Among 8 crystals that contain cadmium, one with a band gap of 0.59 eV is sought, within 0.07 eV. The candidates are calculated one by one with r2SCAN in the unnamed plane-wave code.

Earlier calculations give the mean nearest-neighbour distance for every candidate. They are listed here.

| candidate | structure | mean nearest-neighbour distance (Å) |
|---|---|---|
| Cd2AgCCl | P4mm | 2.394 |
| Zn2CdS3 | Imm2 | 2.365 |
| BaCdBiF | P4/nmm | 2.852 |
| CdSiO3 | R-3 | 1.864 |
| Cd2HgO3 | R-3m | 2.149 |
| Mg3Zn2CdO6 | P31m | 1.988 |
| CdHgAsBr | R3m | 2.645 |
| ZnCd8Hg3Se10S2 | P1 | 2.581 |

For crystals that contain cadmium, earlier data link mean nearest-neighbour distance and band gap in opposite directions. A larger mean nearest-neighbour distance mostly comes with a smaller band gap. The search follows this link.

The first crystal tried is CdHgAsBr, with a band gap of 0.00 eV.

The last result is too low. A smaller mean nearest-neighbour distance should help, so Cd2AgCCl (2.394 Å) is calculated. It gives 1.26 eV.

From a straight line through the last two results, the mean nearest-neighbour distance should be about 2.527 Å. ZnCd8Hg3Se10S2, with 2.581 Å, is the nearest one left. It gives 0.67 eV.

The search ends here without a match. Based on the results so far and the rule that guided the search, the wanted crystal should have a mean nearest-neighbour distance between 2.581 Å and 2.645 Å. None of the untried candidates falls in that range. The closest result was that of ZnCd8Hg3Se10S2, at 0.67 eV.